## Li2SiPb (P6_3/mmc): matching a target volume per atom by adjusting the pressure

We want to find the pressure that brings the volume per atom of Li2SiPb (P6_3/mmc) to 21.1 Å³, give or take 0.1 Å³, using CHGNet 0.3.0 in the chgnet package. Runs can be done at 0, 0.5, 1 and 2 GPa, but not at any setting in between or beyond.

At 0 GPa, the first result is 21.5 Å³. So far the value is too high. Since pressure lowers the volume per atom, the next setting to try is 0.5 GPa, which gives 21.1 Å³. That meets the target of 21.1 Å³. The search is complete after two runs.